Finding the share of Se replaced by S that gives GeSe2 (Fdd2) a wanted band gap

We want the band gap of GeSe2 (Fdd2) to come to 3.304 eV, within 0.060 eV, by changing the share of Se replaced by S. Calculations with GLLB-SC in GPAW show when it does. Before these calculations, the structures had been relaxed with a different method, PBE. Only the settings 0, 50, 83.3 and 100 % are available for runs.

At 83.3 %, the first result is 3.693 eV. This is above the target, but one point does not give a direction. A second run at 50 % gives 3.325 eV. The result is within the tolerance, so no more runs are needed. The search took two runs.